Locating the strain along [010] under uniaxial stress at which NbAlO4 (C2/m) attains a given band gap

Using r2SCAN in VASP 6.6.1, we determined the strain along [010] under uniaxial stress required for the band gap of NbAlO4 (C2/m) to equal 4.044 eV within 0.005 eV. Runs are available at -1.6, -0.8, 0, +0.8 and +1.6 % and at no other settings.

At 0 %, the initial run gave a value of 4.023 eV. The result lies below the target. To establish the trend, a second point was calculated at +1.6 %, giving 3.973 eV. The last two results, joined by a straight line, point to about -0.67 %. A calculation at the nearest available setting, -0.8 %, gave 4.047 eV. With this value inside the tolerance, the search was concluded.